**Solution: the biaxial strain in the (100) plane needed for a given in-plane stress of Pb2TeS (Pmm2)**

Problem: find the biaxial strain in the (100) plane for which the in-plane stress of Pb2TeS (Pmm2) is -1.8 GPa, within 0.2 GPa. Method: calculations with MACE-MPA-0, carried out in MACE 0.3.16. Runs are possible at -3, -1.5, +1.5 and +3 % and at no other setting.

We start at +1.5 %. The result is 0.8 GPa. The value so far is too high. Since more stretching needs more tensile stress, the next setting to try is -3 %, which gives -1.9 GPa. The search is therefore complete after two runs, with the result within the tolerance. If we interpolate between the runs, exactly -1.8 GPa corresponds to about -2.83 %.